Adjusting the biaxial strain in the (001) plane to set the density of CsRbICl (P4mm)

For CsRbICl (P4mm), we search for the biaxial strain in the (001) plane that brings the density to 3.33 g/cm³ within 0.01 g/cm³. Each run is an optB88-vdW calculation in CP2K 2026.2. The choice is limited to -3.6, -2.4, -1.2 and 0 %. Runs at other settings are not possible.

At −2.4 %, the first calculation gives 3.45 g/cm³. The result so far is too high, and stretching a crystal usually lowers its density. On that basis the search continues with −1.2 %, which returns 3.39 g/cm³. From the last two runs, a linear estimate gives about 0.0 %. At 0 %, the nearest available setting, the result is 3.33 g/cm³. This meets the target of 3.33 g/cm³ within the tolerance, so no further runs are needed.